Among 14 crystals that contain zirconium, we look for one with a band gap within 0.200 eV of 2.443 eV. Calculations with PBE in Quantum ESPRESSO are run for one candidate at a time. Before these calculations, the structures had been relaxed with PBEsol. Below, each candidate is listed with its mean atomic mass, which is known beforehand.

\begin{tabular}{lrr}
\hline
candidate & structure & mean atomic mass (u) \\
\hline
ZrHf3Ti2N6 & Pm & 67.21 \\
SrZrNbPbO6 & P2/m & 57.49 \\
ZrSiO4 & F-43m & 30.55 \\
Zr2HfO6 & C2 & 50.77 \\
KLaZr2O6 & Pmm2 & 45.64 \\
Lu2Zr2O7 & Fd-3m & 58.58 \\
ZrZnO3 & R3c & 40.92 \\
Zr6CO & P312 & 71.92 \\
SrMgZrHfO6 & Pmm2 & 47.76 \\
ZrTiO4 & I-4m2 & 33.85 \\
ZrTi2N3 & Cmmm & 38.16 \\
La3LuZr4O14 & R-3m & 53.66 \\
ZrHfN2 & P2/m & 74.43 \\
ZrHf2C2N & P2/m & 81.04 \\
\hline
\end{tabular}

For crystals that contain zirconium, earlier results show that mean atomic mass and band gap mostly move in opposite directions: a higher mean atomic mass usually means a smaller band gap. The choice follows from this.

1. For the first candidate, Zr2HfO6, the calculation gives 4.637 eV.
2. The result is above the target. We therefore turn to a crystal with a higher mean atomic mass, namely ZrHf3Ti2N6 (67.21 u), and obtain 0.000 eV.
3. The linear estimate from the last two results is a mean atomic mass of about 58.55 u. Of the crystals left, Lu2Zr2O7, at 58.58 u, is nearest, and it gives 2.367 eV.

The search is therefore complete after three runs, and this crystal is the answer.